This entry searches 14 films that contain strontium for one with a surface energy of 0.462 J/m², within 0.040 J/m². Candidates are calculated one by one with PBEsol in VASP. The mean nearest-neighbour distance of each candidate is known from earlier calculations. The table lists them.

| candidate | crystal structure | film | mean nearest-neighbour distance (Å) |
|---|---|---|---|
| SrZn2Sb2(11-20) | P-3m1 | 4.5 Å | 2.76 |
| SrIn2P2(11-20) | P6_3/mmc | 4.1 Å | 2.57 |
| BaSrHf2O6(100) | I-42m | 5.8 Å | 2.09 |
| KSr2AsI2(11-20) | P-6m2 | 6.7 Å | 3.17 |
| BaSrHfTiO6(100) | I-4 | 5.7 Å | 2.01 |
| Sr2PdO3(001) | Immm | 12.7 Å | 2.17 |
| SrGaCu2(11-20) | R-3m | 4.2 Å | 2.57 |
| SrZrO3(100) | Pnma | 8.7 Å | 2.11 |
| SrCo2As2(101) | I4/mmm | 7.4 Å | 2.42 |
| Sr4Se3S(10-10) | R-3m | 3.8 Å | 2.82 |
| SrSnP(100) | P4/nmm | 8.6 Å | 2.62 |
| BaSrCuO3(010) | Imm2 | 6.0 Å | 2.13 |
| SrHfO3(100) | Pnma | 8.6 Å | 2.10 |
| Sr2MgWO6(100) | I4/m | 11.1 Å | 2.00 |

For films that contain strontium, earlier results indicate that the surface energy is mostly lower where the mean nearest-neighbour distance is larger. The search uses this to decide which candidate to try.

Starting with SrZrO3(100) gives a surface energy of 1.255 J/m². This is too high. The next candidate is KSr2AsI2(11-20), whose mean nearest-neighbour distance is larger, at 3.17 Å. It gives 0.441 J/m². That matches 0.462 J/m². Search done after two runs.